The lattice parameter c of TiTaC2 (P4/mmm) is to be brought to 4.3390 Å, within 0.0030 Å, by adjusting the pressure. All runs use PBEsol in GPAW 26.7.0. Results can be obtained at 0, 5, 10 and 15 GPa. Intermediate or additional settings are not available.

A first calculation is made at 0 GPa, with the result 4.3628 Å. At this stage the result is too high. It is known that pressure usually shortens the lattice parameters. The search therefore moves to 5 GPa, where the value is 4.3406 Å. With this result inside the tolerance, the search stops.